Using PET-OMAD-S in UPET 0.3.1, I look for the pressure at which the lattice parameter a of CaZrIr6Si4 (P6/mmm) equals 5.4415 Å, within 0.0040 Å. You can choose among 0, 3, 6 and 9 GPa, since these are the settings at which runs can be done.

At 9 GPa, the first result is 5.3636 Å.

The current result is too low. I use the fact that pressure usually shortens the lattice parameters to choose the side, and run 3 GPa. The result is 5.4118 Å.

I fit a straight line to the last two runs and read off about −0.7 GPa. The run at 0 GPa, the nearest available setting, gives 5.4387 Å.

That is within the tolerance, which ends the search.